The target is a Drude plasma energy of 6.534 eV for YIn3 (Cu3Au type), with an accepted deviation of 0.006 eV. The required biaxial strain in the (001) plane is found from a series of r2SCAN calculations in the unnamed plane-wave code. The available settings are limited to 0, +0.5, +1 and +1.5 %, and no runs are possible at other values.

The search is started at 0 %, where 6.549 eV is found.

Because the first run was placed at the end of the available range and its value was too high, the search is restricted to the settings on one side. The next run uses +1 %, and 6.437 eV is obtained.

With the target between the values found at 0 % and +1 %, the search continues at +0.5 %, where the result is 6.520 eV.

The target of 6.534 eV is bracketed by the results for 0 % and +0.5 %, two adjacent settings, and no further setting can be tried. Since neither result is within the tolerance, the search is ended without a match. The closest result, 6.520 eV, belongs to +0.5 %. Interpolating linearly gives about +0.26 % for the target.